**Finding the pressure that sets the minimum direct gap of CdSe (wurtzite)**

Question: at which pressure does the minimum direct gap of CdSe (wurtzite) reach 1.63 eV, within 0.02 eV? We answer this with HSE06@PBE calculations in GPAW. Structure relaxation was done separately, with r2SCAN. The list of possible settings is fixed: 0, 2, 4, 6 and 8 GPa. Runs at other settings are not possible.

We start at 0 GPa. The result is 1.39 eV. Run one sat at the edge of the available settings. The value it gave was too low. So the search can only move one way from here. Next up is 2 GPa, which gives 1.48 eV.

A straight line through the last two runs reaches the target at about 5.3 GPa. The nearest available setting is 6 GPa, which gives 1.63 eV. This value is close enough to the target of 1.63 eV. The search took three runs.